Screening sheets that contain tungsten for a required ionisation energy

Target: an ionisation energy of 5.0 eV, within 0.1 eV. Candidates: 8 sheets that contain tungsten. Method: r2SCAN+rVV10 in VASP, one crystal per run.

From earlier calculations, the band gap of each candidate is already known:

| candidate | form | band gap (eV) |
|---|---|---|
| W2Te3S | single layer | 1.2 |
| WSe2 | 2 layers | 1.6 |
| WMoTe3Se | 2 layers | 1.2 |
| WTe2 | 3 layers | 1.1 |
| WS2 | single layer | 2.0 |
| Ag2WSe4 | single layer | 1.3 |
| WMoTe4 | 3 layers | 1.1 |
| WMoSe4 | single layer | 1.6 |

We rely on a trend seen earlier for sheets that contain tungsten: where the band gap is larger, the ionisation energy is mostly higher as well. This helps decide which candidate comes next.

1. Starting with Ag2WSe4, we obtain 5.3 eV.
2. To bring the value down toward the target, we try a smaller band gap. WTe2, at 1.1 eV, gives 4.8 eV.
3. That is below the target, so the next candidate should have a larger band gap: W2Te3S, whose band gap is 1.2 eV. It gives 4.9 eV.

This crystal meets the target of 5.0 eV within the tolerance, so it is the one we were looking for, found after three runs.